**The mean nearest-neighbour distance of crystals of four elements and the search for a target value**

The aim was to find, among 13 crystals of four elements, a crystal with a mean nearest-neighbour distance of 2.781 Å within 0.030 Å. Calculations used r2SCAN in VASP 6.6.1, one candidate after another.

The mean atomic mass of each candidate is known and given in the table.

```
candidate    structure  mean atomic mass (u)
LaMgTiO4          I4mm                    39
Zn2Hg2TeS3        P3m1                    94
BaSrPb2O6         Pmma                    74
Zn3Cd2SeS4          Cm                    63
AlGeAsSe        P4/mmm                    63
GaCuW2O8          C2/c                    52
Pb2Sb2Te3S2         Cm                   123
TaWSi3Ge            Cm                    87
LiTa2AgO6         Cmmm                    57
YTi2AuO6        Pmn2_1                    48
TiTaNbN3          P3m1                    61
Ta6AlSnC4        P-6m2                   107
Sr2ZrHfP4         Cmmm                    71
```

We guided the choice by a trend seen in earlier results for crystals of four elements. Those with a higher mean atomic mass mostly show a larger mean nearest-neighbour distance.

The first calculation, for GaCuW2O8, gives 1.884 Å.

The result falls short of the target. Pb2Sb2Te3S2, with its higher mean atomic mass of 123 u, gives 2.779 Å.

Its value matches 2.781 Å within the tolerance, so this crystal is the one we looked for.